### Finding the shear strain between [110] and [001] that gives CdSiAs2 (I-42d) a chosen mean nearest-neighbour distance

Here we search for the shear strain between [110] and [001] that brings the mean nearest-neighbour distance of CdSiAs2 (I-42d) to 2.421 Å, to within 0.001 Å. Each trial is a calculation with SCAN+rVV10 in VASP. Only 0, +1.5, +3 and +4.5 % are available as settings for the runs, and any answer must be chosen from among them.

At 0 %, the starting point of the search, the result is 2.427 Å.

Since the first run sat at the edge of the available settings and its value was too high, all remaining candidates lie on one side. Of these, +1.5 % comes next, and it gives 2.424 Å.

The last two runs define a straight line that crosses the target at around +3.0 %. At +3 %, the closest setting to that, the result is 2.421 Å.

That result is close enough to the target, 2.421 Å, and the search ends after three runs.